Using SevenNet-l3i5 in SevenNet 0.13.0, runs at several settings of share of Ti replaced by Ag are made until the lattice parameter c of Ti (hcp) lies within 0.010 Å of 4.821 Å. Runs can be done only at 0, 62.5, 75 and 100 %.

The first run, at 75 %, gives 4.647 Å. One run cannot tell which way raises the value, so the next is at 100 %. It gives 4.814 Å. This is within the tolerance, so the search ends here.